## Target mean nearest-neighbour distance of Zn3CdTeSe3 (Cm): scan in strain along [010] under uniaxial stress

At which strain along [010] under uniaxial stress does Zn3CdTeSe3 (Cm) reach a mean nearest-neighbour distance of 2.488 Å, within 0.001 Å? This is determined by calculations with PBEsol in VASP. The data set contains runs at -3.6, -2.4, -1.2 and 0 % and at no other settings.

Starting value: 2.500 Å at −1.2 %. Value so far: too high. Physically, stretching a crystal usually moves its atoms apart. The search therefore moves to −2.4 %, with the result 2.494 Å. The last two runs, joined by a straight line, give an estimate of −3.6 %. At −3.6 %, the nearest setting available, the result is 2.488 Å. The result matches 2.488 Å within the tolerance. The search ends after three runs.

The runs described above are listed below in the order in which they were made.

```
strain (%)	mean nearest-neighbour distance (Å)
-1.2	2.500
-2.4	2.494
-3.6	2.488
```